I tried to identify which of 9 crystals of space group P6/mmm has a volume per atom matching 24.17 Å³ within 0.50 Å³. For this I ran PBE+D3(BJ) calculations in the unnamed plane-wave code, one candidate at a time.

Since the mean atomic mass was already available for all candidates, I collected it in this table.

| candidate | mean atomic mass (u) |
|---|---|
| LiSe6 | 69 |
| HfB2 | 67 |
| TiB2 | 23 |
| HC2 | 8 |
| CaC8 | 15 |
| CoSn | 89 |
| ZrB2 | 38 |
| Be2Al | 15 |
| Sc | 45 |

For crystals of space group P6/mmm, earlier results suggest that the volume per atom is mostly larger when the mean atomic mass is higher. I used this rule to pick candidates.

I started with Be2Al, which gave 10.51 Å³. To bring the result up, I went to LiSe6, which has a higher mean atomic mass (69 u). Its result was 24.42 Å³. That meets the target of 24.17 Å³ within the tolerance, so this is the crystal I wanted, found after two runs.